## Finding a crystal with a set transverse speed of sound among crystals that contain magnesium

Which of 12 crystals that contain magnesium had a transverse speed of sound of 2.7 km/s, within 0.1 km/s? We calculated one candidate after another with PBE in the unnamed plane-wave code.

The table gives the mean atomic mass of each candidate, known in advance.

```
candidate           mean atomic mass (u)
MgMnSe2 (P-4m2)                     59.3
MgSiN2 (P3m1)                       20.1
MgZnSe2 (P4/mmm)                    61.9
MgTe (rock salt)                    76.0
MgZnCd2S2O2 (Amm2)                  51.3
Mg4TeSe3 (R3m)                      57.7
MgZnGe4O10 (Amm2)                   33.8
Mg2Zn3CdO6 (C2)                     37.8
MgZnSi2O6 (R3)                      24.2
Mg3CdSeS3 (Amm2)                    45.1
MgPb2Te2Se (P-3m1)                 128.8
MgZnSn4O10 (Amm2)                   45.3
```

For crystals that contain magnesium, a higher mean atomic mass had mostly come with a lower transverse speed of sound in earlier results, so the search followed that trend. The transverse speed of sound of MgPb2Te2Se, the first candidate, was 1.8 km/s. The result was below the target, so MgTe came next, at a lower mean atomic mass of 76.0 u. It gave 2.5 km/s. From a straight line through the two latest results, the target lay near a mean atomic mass of 60.9 u. We took MgZnSe2, at 61.9 u, and obtained 2.7 km/s. This was the crystal being looked for, and the search ended there.